### Searching crystals of space group P3m1 that contain sulfur for a chosen volume per atom

Among 10 crystals of space group P3m1 that contain sulfur, we search for one whose volume per atom equals 22.38 Å³ to within 0.30 Å³. Each candidate is calculated in turn with LDA in VASP.

We start from the mean atomic mass of the candidates, which is known and listed here.

\begin{tabular}{lr}
\hline
candidate & mean atomic mass (u) \\
\hline
Cd2S & 85.6 \\
SnSeS & 76.6 \\
CsLiCr2Te2S3 & 66.1 \\
Zn2GeS3 & 49.9 \\
TiSeS & 53.0 \\
ZrSeS & 67.4 \\
Cd2SeS & 84.0 \\
Hg3Se2S & 132.0 \\
HfTeS & 112.7 \\
ZnS & 48.7 \\
\hline
\end{tabular}

For crystals of space group P3m1 that contain sulfur, earlier results indicate that the volume per atom is mostly larger where the mean atomic mass is higher. This relation helps in choosing which candidate to try.

The first candidate is Cd2SeS, and its volume per atom comes out as 25.64 Å³.

Being above the target, this result leads us to TiSeS, which has a lower mean atomic mass of 53.0 u. The calculation returns 18.66 Å³.

The last two results, joined by a straight line, point to a mean atomic mass of about 69.5 u. We take ZrSeS, whose mean atomic mass of 67.4 u is closest, and obtain 22.29 Å³.

The search thus ends with this crystal, which matches the target of 22.38 Å³ within the tolerance. In total it took three runs.